Objective: one of 9 crystals that contain sulfur with a refractive index of 2.837, to within 0.060. Method: r2SCAN in the unnamed code, one candidate per run. Input structures were relaxed with PBEsol in a separate step. From earlier calculations, the candidates have the following band gaps:

```
candidate     structure  band gap (eV)
VCu3S4            P-43m            1.2
TaCu3S4           P-43m            2.1
Bi4SeS5          P2_1/m            1.3
NbCu3S4           P-43m            1.8
AlGa2InS6            R3            1.7
Li2CdGeS4        Pmn2_1            2.9
MgZnS2            P-4m2            3.3
Li4Cd2GeSnS8         Pm            2.6
Sb4SeS5          P2_1/m            1.3
```

For crystals that contain sulfur, a lower refractive index is mostly found together with a larger band gap, according to earlier results. Candidates are chosen accordingly.

For Li4Cd2GeSnS8, the first candidate, the calculated refractive index is 2.150. The value falls short of the target. NbCu3S4, whose band gap is smaller at 1.8 eV, is calculated next. It gives 2.513. The last value lies below the target. Moving to a smaller band gap, Bi4SeS5 (1.3 eV) is calculated, and 3.670 is obtained. From a linear fit to the last two results, the target corresponds to a band gap near 1.7 eV. AlGa2InS6, at 1.7 eV, is calculated next: 2.846. As this result lies within tolerance of the target value, this crystal is the one sought.